Task: find the pressure at which the change in volume per atom of GeO2 (rutile) reaches −1.260 %, within 0.200 %. Calculations with PBEsol in VASP. Runs are available only at 3, 6, 9 and 12 GPa.

The first calculation, at 9 GPa, gives −3.560 %. Value too low. Probe at 6 GPa to find the direction: −2.456 %. A line through the last two results gives about 2.8 GPa. Nearest setting is 3 GPa, result −1.279 %. The result is close enough to −1.260 %. Search ends.